The uniaxial stress of HfTiCN (Cm) is to be brought to 3.4 GPa, within 0.7 GPa, by adjusting the strain along [010] under uniaxial stress. All runs use PBEsol in VASP. The admissible settings are limited to -1.5, -0.75, +0.75 and +1.5 %.

The run at -0.75 % returns -3.6 GPa. At this stage the result is too low. It is known that more stretching needs more tensile stress. The search therefore moves to +1.5 %, where the value is 6.8 GPa. The straight line through the previous two results meets the target at about +0.76 %. Taking the nearest available setting, +0.75 %, the value obtained is 3.5 GPa. With this result inside the tolerance, the search stops.